Finding a given mean nearest-neighbour distance among crystals of space group Imm2

Calculations with PBE+D3 in CP2K are used, one candidate at a time, to find which of 11 crystals of space group Imm2 reaches a mean nearest-neighbour distance of 2.38 Å, allowing 0.04 Å.

The mean atomic mass of every candidate is already known and is listed below.

| candidate | mean atomic mass (u) |
|---|---|
| Al3AsP2 | 36.30 |
| CaAl2In2 | 64.74 |
| Ga3AsP2 | 57.67 |
| GaIn2As3 | 87.35 |
| Ga3Sb2As | 87.94 |
| In2B3N5 | 33.21 |
| AlB3N4 | 14.43 |
| Al3Ga2Sb4As | 78.24 |
| Al3In2Sb4As | 87.25 |
| Al2Ga3Sb3As2 | 77.83 |
| Si3GeC2 | 30.15 |

The choice is guided by earlier results for crystals of space group Imm2, in which the mean atomic mass and the mean nearest-neighbour distance mostly rise together. Starting with CaAl2In2, the calculation gives 2.84 Å. Since the result lies above the target, the next candidate should have a lower mean atomic mass. The crystal Al3AsP2, with 36.30 u, gives 2.38 Å. With this the result falls inside the tolerance, which identifies the crystal that was looked for.